Which strain along a shortest lattice vector under uniaxial stress gives HfVSe2S2 (single layer) the required mean nearest-neighbour distance

PBEsol calculations in GPAW locate the strain along a shortest lattice vector under uniaxial stress that gives HfVSe2S2 (single layer) a mean nearest-neighbour distance of 2.443 Å, within 0.001 Å. The available runs cover -1, 0, +1 and +2 % and no settings in between.

The search begins at 0 %, which gives 2.446 Å. The current result is too high, and stretching a crystal usually moves its atoms apart. The search therefore tries -1 % next and obtains 2.443 Å. That result meets the tolerance, and the search ends after two runs.